For ZnS (zinc blende), the biaxial strain in the (001) plane giving a maximum zone-centre phonon frequency without LO shift of 273.7 cm⁻¹ within 0.6 cm⁻¹ is sought by calculation (PBEsol, VASP). Runs can be set up at -1, 0, +1 and +2 %. Intermediate settings are not possible.

Initial setting 0 %. Result: 280.5 cm⁻¹.

Result too high, direction unknown from one point. Run at +1 % gives 277.2 cm⁻¹.

A linear estimate gives about +2.1 %. Run at +2 %, nearest possible: 273.7 cm⁻¹.

The target was 273.7 cm⁻¹, and this result is within tolerance. Done.